## Finding the pressure that gives BaSnSO2 (P4/mmm) a chosen mean nearest-neighbour distance

At which pressure does the mean nearest-neighbour distance of BaSnSO2 (P4/mmm) come to 2.365 Å? The tolerance is 0.003 Å. To answer this, I ran CHGNet 0.3.0 calculations in the chgnet package. We were limited to runs at 0, 2, 4 and 8 GPa.

I started at 0 GPa. This gives 2.394 Å. So far the result is too high. Since pressure usually brings the atoms closer together, the next setting should be 4 GPa. The run with 4 GPa gives 2.365 Å. The target of 2.365 Å is met within the tolerance. The search took two runs.